Tuning the ionisation energy of Cd2PI (P3m1) by thickness of a film with (11-20) faces

Target: an ionisation energy of 5.30 eV (within 0.03 eV) for Cd2PI (P3m1). The thickness of a film with (11-20) faces is varied and each setting is calculated with PBEsol in GPAW. The answer is limited to the computed settings, which are 4.3, 6.5, 8.7 and 10.9 Å.

First run: 6.5 Å, giving 5.42 eV. Too high so far. A second run at 10.9 Å fixes the direction and gives 5.01 eV. With the target between the values at 6.5 Å and 10.9 Å, 8.7 Å is tried next and gives 5.30 eV. This value is close enough to 5.30 eV, so no further runs are needed. Total: three runs.